### Sn4TeSe3 (single layer): finding the biaxial strain in its plane for a given band gap

Find the biaxial strain in its plane that brings the band gap of Sn4TeSe3 (single layer) to 1.474 eV within 0.009 eV. Calculations use r2SCAN in VASP. The runs are restricted to 0, +0.75, +1.5 and +2.25 %, and no other settings are available.

Starting at 0 %, the calculation gives 1.330 eV.

Since the first run was already at an end of the range and came out too low, all remaining settings lie on one side. +0.75 % is next and gives 1.429 eV.

The last step went the right way but not far enough, so we go on to +1.5 %. It gives 1.469 eV.

This is within the tolerance of the target, so the search ends here.